This search covers 10 crystals that contain strontium. The aim is a band gap of 3.173 eV, within 0.200 eV, calculated with PBE in GPAW, one crystal after another. The structures come from an earlier relaxation with PBEsol, a different method from the one used here. We already have the mean atomic mass of each candidate, listed here:

```
candidate           mean atomic mass (u)
SrSn2PbO6 (P4/mmm)                  62.8
BaSrTiSnO6 (Pmmm)                   48.8
Ba3SrHg2Bi4 (Cm)                   173.7
SrZnOsO4 (I4mm)                     58.2
SrSnB2O6 (R-3)                      32.4
Sr2SO (R-3m)                        55.8
Sr2TiSnO6 (I4/m)                    43.8
SrAg4CS (P-6m2)                     80.5
Sr2TaBiO6 (Pmm2)                    66.1
Sr2SeSO6 (Pm)                       38.2
```

Among crystals that contain strontium, a higher mean atomic mass mostly goes with a smaller band gap, according to earlier results. The search uses this to pick candidates. Starting candidate BaSrTiSnO6. Result: 2.722 eV. Too low. We pick Sr2SeSO6 with a lower mean atomic mass of 38.2 u and obtain 3.784 eV. A straight line through the last two results puts the target at a mean atomic mass of about 44.3 u. Of the candidates left, Sr2TiSnO6 comes nearest (43.8 u) and gives 3.119 eV. That settles it. This crystal is the one sought, found after three runs.